**Tuning the volume per atom of Hf3BC2 (I4/mmm) by pressure**

Task: find the pressure at which Hf3BC2 (I4/mmm) has a volume per atom of 12.630 Å³ (tolerance 0.040 Å³). Calculations are run with PET-OMAD-S in UPET. No settings other than 0, 4, 8, 12 and 16 GPa can be run.

A first run at 8 GPa gives 12.280 Å³. Result so far: too low. It is known that pressure lowers the volume per atom. Accordingly, 4 GPa was run next and gave 12.503 Å³. By a straight line through the two latest results, the target lies at about 1.7 GPa. The run at 0 GPa, nearest to it, gives 12.728 Å³. No available setting reaches 12.630 Å³ within the tolerance. The target falls between the results at 0 GPa and 4 GPa, two neighbouring settings. Of these, 0 GPa is closer, with 12.728 Å³. A linear estimate between the two results places the target at about 1.7 GPa.